We want to find the pressure at which AlFeBi2O6 (P4/mmm) has a lattice parameter c of 7.608 Å, within 0.004 Å. The runs are done with SevenNet-l3i5 in SevenNet 0.13.0. Keep in mind that calculations are available only at 0, 1.5, 3, 4.5 and 6 GPa, so the answer has to be one of these settings.

Starting at 0 GPa, we find 7.660 Å. So far the result is too high. Recall that pressure usually shortens the lattice parameters. Following that, we try 3 GPa next and obtain 7.608 Å. This meets the target of 7.608 Å within the tolerance, so no further runs are needed.